The question is this. At which share of S replaced by Se does the band gap of WMo3S8 (Imm2) reach 1.35 eV, within 0.01 eV? We answer it with calculations using G0W0@r2SCAN in VASP. The atomic positions and cell shapes had already been relaxed with r2SCAN+D3(BJ). The present calculations start from those structures. Only a fixed set of settings can be run: 0, 12.5, 50, 75 and 100 %.

We start at 75 %. The result is 1.25 eV. The result is too low, but one point alone does not show the direction. A second run at 50 % gives 1.29 eV. A linear estimate from the last two runs puts the target at about 12 %. The closest setting we can use is 12.5 %, and it gives 1.33 eV. That step brought us closer but did not reach the target. We go on to 0 % and obtain 1.35 eV. That is close enough to 1.35 eV, and we can stop here.

The following table sums up the runs. They are listed in the same order as they were performed.

\begin{tabular}{lr}
\hline
share replaced (\%) & band gap (eV) \\
\hline
75 & 1.25 \\
50 & 1.29 \\
12.5 & 1.33 \\
0 & 1.35 \\
\hline
\end{tabular}